# Searching crystals of four elements for a target minimum direct gap

We are looking for a crystal among 12 crystals of four elements whose minimum direct gap is 4.42 eV, give or take 0.20 eV. Each candidate is calculated separately with r2SCAN+D3(BJ) in GPAW 26.7.0. The crystal structures had been relaxed with PBE+D3(BJ) before these calculations. For every candidate, the mean atomic mass is known beforehand and listed here.

| candidate | mean atomic mass (u) |
|---|---|
| Ga2In2SeS3 (P3m1) | 68.03 |
| K2CaH2Cl2 (P4/mmm) | 27.31 |
| Si3Ge3As2P4 (Cm) | 47.99 |
| AlBAsN (P-6m2) | 31.68 |
| Ca2SnPbF8 (P4mm) | 46.50 |
| AlInPCl (R3m) | 52.06 |
| BiSbI3Cl3 (P3) | 102.22 |
| ZnCd2SnO4 (Amm2) | 59.11 |
| ZnHgAsI (P3m1) | 116.95 |
| ZnCdAsI (P3m1) | 94.90 |
| H6CNF (R3m) | 5.67 |
| Ga3InSe3S (P3m1) | 74.12 |

Among crystals of four elements, a higher mean atomic mass mostly goes with a smaller minimum direct gap, according to earlier results. That helps us decide which candidate to try.

1. For Si3Ge3As2P4, the first crystal we try, the result is 0.73 eV.
2. We are below the target. The next crystal, H6CNF, has a lower mean atomic mass (5.67 u) and gives 7.12 eV.
3. Drawing a straight line through the last two points, we expect the target near a mean atomic mass of 23.55 u. We pick K2CaH2Cl2 (27.31 u), the nearest remaining, and get 4.02 eV.

After three runs, the search ends without a match. Going by the results so far and the rule we used to choose candidates, the crystal we want should have a mean atomic mass between 5.67 u and 27.31 u, but none of the untried candidates falls in that range. The closest result was the one for K2CaH2Cl2, at 4.02 eV.